Linear thermal expansion coefficient at 300 K screening of crystals of two elements

We calculate the linear thermal expansion coefficient at 300 K of 13 crystals of two elements one by one with PBEsol in VASP 6.6.1 until one lands within 0.30 ×10⁻⁶/K of 4.76 ×10⁻⁶/K. For each candidate, the Debye temperature is known from earlier calculations and appears in the following table.

\begin{tabular}{lrr}
\hline
candidate & structure & elastic Debye temperature (K) \\
\hline
Al2Ru & Fddd & 578 \\
ZrV2 & cubic Laves & 194 \\
MoB2 & P6\_3/mmc & 890 \\
SiSe2 & Cc & 209 \\
Rh3Ir & Cu3Au type & 491 \\
VMo & Cmmm & 430 \\
RhTe & NiAs type & 253 \\
Si5Sn & I-4m2 & 464 \\
RuP2 & Pnnm & 656 \\
LuN & rock salt & 502 \\
BeO & P4\_2/mnm & 1140 \\
Hg2Ir & P4/mmm & 223 \\
NbP2 & C2/m & 592 \\
\hline
\end{tabular}

Within crystals of two elements, a higher Debye temperature mostly means a smaller linear thermal expansion coefficient at 300 K, as earlier results show. This trend steers the selection.

The first calculation, for Al2Ru, returns a linear thermal expansion coefficient at 300 K of 8.06 ×10⁻⁶/K.

To bring the value down, we pick a crystal with a higher Debye temperature, MoB2 at 890 K. It gives 3.97 ×10⁻⁶/K.

Below target. Next comes RuP2, with a lower Debye temperature (656 K), and the result is 4.79 ×10⁻⁶/K.

That result matches the target within the tolerance, and this crystal is the one the search looks for.